Matching a required density of LiInO (P4/mmm) through the biaxial strain in the (001) plane

The aim of this part was to find the biaxial strain in the (001) plane at which the density of LiInO (P4/mmm) reached 5.91 g/cm³, within 0.01 g/cm³. To answer this, calculations were run with SevenNet-l3i5 in SevenNet. For this question, the available settings were -2.25, -1.5, -0.75 and 0 %, and each run used one of these values.

The first run, at 0 %, gave 5.67 g/cm³. At this point the value was too low. From physics, stretching a crystal usually lowers its density. Following this, -1.5 % was run next and gave 5.83 g/cm³.

From a straight line through the two most recent runs, the target lay at about -2.25 %. The next run was made at -2.25 %, the nearest available setting, and gave 5.91 g/cm³. The result was within the tolerance, and the search ended here after three runs.